AlFe (CsCl type): pressure required for a given volume per atom

Target: a volume per atom of 11.10 Å³ within 0.02 Å³ for AlFe (CsCl type). Variable: pressure. Calculations: PBEsol, VASP 6.6.1. Runs can be made only at 0, 2.5, 5 and 7.5 GPa.

First run, at 0 GPa: 11.52 Å³. It is known that pressure lowers the volume per atom. With the value too high, the search moves to 2.5 GPa, which gives 11.37 Å³. The last two runs, joined by a straight line, put the target near 7.0 GPa. Run at 7.5 GPa, the closest available: 11.11 Å³. This is close enough to the target, and the search ends here after three runs.